Calculations with PBE, run in SIESTA, can tell us at which biaxial strain in its plane the minimum direct gap of BiAsTeSe2 (single layer) comes to 1.090 eV, within a tolerance of 0.005 eV. Only the following settings can be computed: -2, -1, 0, +1 and +2 %.

A first calculation at 0 % yields 1.066 eV. This falls short of the target. One result alone cannot tell us the direction to go, so we try +2 % next and get 1.011 eV.

If the result changed in a straight line, the target would lie at about -0.9 %. The run at -1 %, the nearest available setting, gives 1.091 eV. That result lies within the tolerance, and the search ends here, after three runs.